Selection of crystals of space group Cm that contain sulfur by Debye temperature

Which of 10 crystals of space group Cm that contain sulfur has a Debye temperature of 184.4 K, to within 5.0 K? To answer this, the Debye temperature is calculated for individual candidates in turn, using PET-MAD-S 1.6 in UPET. The following table summarises the mean nearest-neighbour distance of the candidates, taken from earlier calculations.

```
candidate	mean nearest-neighbour distance (Å)
Zr2Hf2SeS7	2.56
Mg2Cd3Te4S	2.70
Mg2ZnSeS2	2.40
Zn3Cd5Te2Se2S4	2.47
Mg2SeS	2.48
Cd4TeS3	2.58
Al4Cd2Se5S3	2.50
Mg4Te3S	2.63
Ga4Te2SeS3	2.37
Hg10TeSe8S	2.67
```

Among crystals of space group Cm that contain sulfur, a larger mean nearest-neighbour distance has in earlier results mostly gone with a lower Debye temperature. The choice of candidates is guided accordingly.

A first calculation, for Zr2Hf2SeS7, gives 279.3 K. The result lies above the target, so Mg2Cd3Te4S is taken next because of its larger mean nearest-neighbour distance of 2.70 Å. It gives 175.8 K. A linear estimate from the last two results places the target near a mean nearest-neighbour distance of 2.69 Å. The closest remaining candidate is Hg10TeSe8S, at 2.67 Å. Its result is 138.6 K. Contrary to the rule of thumb, the result for Hg10TeSe8S is further from the target than before. This shows that the mean nearest-neighbour distance is not all that matters, and the search goes on. Since the result falls short of the target, the next candidate should have a smaller mean nearest-neighbour distance. This is Cd4TeS3 (2.58 Å), which gives 187.7 K. This crystal meets the target of 184.4 K within the tolerance and is the one sought.